On the pressure required for a specified maximum atomic spin moment in CeO (R3m)

This section seeks the pressure for which CeO (R3m) attains a maximum atomic spin moment of 0.56 μB, allowing a deviation of 0.01 μB. The maximum atomic spin moment is calculated with PBE+D3(BJ) using GPAW. The calculations were performed on crystal structures that had first been relaxed with PBEsol. Runs were possible at 0, 3, 6 and 9 GPa only, and the discussion below is confined to these settings.

At 0 GPa, the initial calculation yields a value of 0.73 μB.

An extreme setting was chosen for the first run, and the result exceeds the target. Consequently the search is confined to one side of the range. The next run, at 6 GPa, returns 0.62 μB.

From the last two runs, a linear estimate gives about 9.3 GPa. Of the available settings, 9 GPa lies closest, and it yields 0.56 μB.

As this value is within the tolerance of the target, the search is concluded, having required three runs in total.